## Which of the crystals that contain oxygen has the wanted density

Task: among 16 crystals that contain oxygen, identify one whose density is 3.684 g/cm³ to within 0.200 g/cm³. The density is obtained with SevenNet-0 calculations in SevenNet 0.13.0, one crystal at a time.

Known values of mean atomic mass for the candidates:

```
candidate    structure  mean atomic mass (u)
GaBiO3        P6_3/mmc                  65.3
ZrGe3O8           Cmmm                  36.4
NbSn2SbO6       P4/mmm                  54.8
Ba2Cu3AgO4        C2/m                  63.7
Zn3SnO           Pm-3m                  66.2
LiHf2GaO6       P4/mmm                  53.0
RbZn2BCl2O3        R32                  38.4
ZrHf2NbO8        P-42m                  55.8
Ga2CoO4         spinel                  37.5
BAsO4           P3_121                  25.0
ScTaGe2O6         Pmm2                  46.7
ScNbSn2O6       P4/mmm                  47.1
Na4TaSb3O12        P-1                  41.5
Sn2NO             R-3m                  66.9
LiOsO3            R-3c                  49.0
Pb3BPO3       P6_3/mmc                  88.9
```

For crystals that contain oxygen, earlier results show the density is mostly higher where the mean atomic mass is higher. That points the way. Candidate 1 is ScTaGe2O6, with a density of 5.665 g/cm³. The value is too high. Moving to a lower mean atomic mass, BAsO4 (25.0 u) gives 3.815 g/cm³. That matches the target within the tolerance, and the search is complete after two runs.